Among 14 crystals of space group P3m1, a crystal is sought whose transverse speed of sound is 3.8 km/s ± 0.1 km/s. Candidates are calculated one by one with PET-OMAD-S in UPET.

The following table gives the known mean atomic mass of all candidates.

```
candidate    mean atomic mass (u)
MgGeN2                      31.24
TaVN                        81.97
Si5Ge4Sn3C4                 52.19
Al4Ga2As3N3                 42.85
AlB2PN2                     17.93
ZnSiN2                      30.37
AlMoN2                      37.74
Ga2BP3                      40.53
InBSbP                      69.59
HfTi2Mo3N6                  53.84
Al3As2P                     43.63
TaSi3Ge3C                   61.89
Si2Ge3C                     47.68
GaB2Sb3                     76.10
```

Among crystals of space group P3m1, a higher mean atomic mass has in earlier results mostly gone with a lower transverse speed of sound. The choice of candidates follows this rule. The first run, on Si2Ge3C, yields 3.4 km/s. Since the value lies below the target, Ga2BP3 is chosen for its lower mean atomic mass of 40.53 u. It yields 3.8 km/s. This is the crystal sought. The search is complete after two runs.